Calculations with PBE+D3(BJ) in VASP are used to determine the biaxial strain in the (001) plane at which GeSbSe (Pnna) has a band gap of 0.83 eV, to within 0.01 eV. No settings other than -1.5, -0.75, 0, +0.75 and +1.5 % were considered in the runs.

Starting at +1.5 %, the result is 0.68 eV. Starting from an end setting, the search obtained a value below the target, so only settings on the opposite side remain under consideration. Of these, +0.75 % is taken next and gives 0.76 eV. The last two runs, joined by a straight line, point to roughly +0.09 %. At 0 %, the closest setting available, the value is 0.83 eV. With the result now inside the tolerance, the search ends. It required three runs in all.